To find a crystal with a transverse speed of sound of 1.80 km/s, within 0.10 km/s, candidates from a set of 10 crystals that contain indium are calculated one by one. The calculations use PET-OMat-S+D3(BJ) in UPET. Previous calculations provide the mean nearest-neighbour distance of each candidate. They are summarised in the table below.

| candidate | structure | mean nearest-neighbour distance (Å) |
|---|---|---|
| YAlInN3 | P2_1 | 2.0004 |
| In4As3P | R3m | 2.6101 |
| Sc6Ga2InN9 | P-31m | 2.1878 |
| Sc2Al2InN5 | R-3m | 2.1456 |
| AlGaInSb2As | Pm | 2.5894 |
| InSb | wurtzite | 2.8349 |
| InAlSb2 | P3m1 | 2.7103 |
| Al2Ga9InN12 | P31m | 1.9408 |
| AlInAsP | P3m1 | 2.4719 |
| In3AsP2 | Imm2 | 2.5656 |

Among crystals that contain indium, earlier results suggest that the transverse speed of sound mostly falls as the mean nearest-neighbour distance rises. The search uses this to choose the next candidate.

1. The first candidate is AlInAsP, and its transverse speed of sound comes out as 2.73 km/s.
2. The last result is too high, so a crystal with a larger mean nearest-neighbour distance is next: InAlSb2, whose mean nearest-neighbour distance is 2.7103 Å. It gives 2.02 km/s.
3. Drawing a straight line through the last two points gives a mean nearest-neighbour distance of roughly 2.7842 Å for the target, and the nearest remaining candidate, InSb (2.8349 Å), yields 1.73 km/s.

This crystal fits the search, and no further candidates are needed.